This section looks for the strain along [11-20] under uniaxial stress at which the band gap of Mn3WO6 (R-3) comes to 2.07 eV (to within 0.01 eV). The calculations use G0W0@r2SCAN in VASP. Before these calculations, the structures were relaxed with r2SCAN. Runs are possible at -1.5, -1, -0.5 and 0 % and at no other settings.

We begin at 0 %, which gives 2.17 eV. With the first setting already at the limit of the range and its result too high, every remaining candidate lies on one side. Next in line is -1 %, with a result of 2.09 eV.

The last step helped but did not reach the target. The next run, further along at -1.5 %, gives 2.07 eV. The value lies inside the tolerance, so the search finishes with three runs.